Setting the maximum zone-centre phonon frequency without LO shift of BeSO4 (I-4) by variation of pressure

Calculations with PBE, performed in VASP, were used to establish at which pressure the maximum zone-centre phonon frequency without LO shift of BeSO4 (I-4) came to 1078.2 cm⁻¹ within a tolerance of 0.9 cm⁻¹. The calculations were restricted to 0, 2, 4, 6 and 8 GPa, and no other settings were available.

A first calculation was carried out at 0 GPa and gave 1071.8 cm⁻¹. Since the first run already lay at an end of the range and fell below the target, the remaining choices lay on a single side. The search moved to 4 GPa, where the result was 1080.8 cm⁻¹. A linear estimate put the target at approximately 2.8 GPa. The closest setting that could be used was 2 GPa, where the result was 1076.2 cm⁻¹. Although the settings 2 GPa and 4 GPa were neighbours whose results enclosed the target of 1078.2 cm⁻¹, neither result fell within the tolerance. The nearest value, 1076.2 cm⁻¹, came from 2 GPa. A linear estimate between the two put the target at about 2.9 GPa.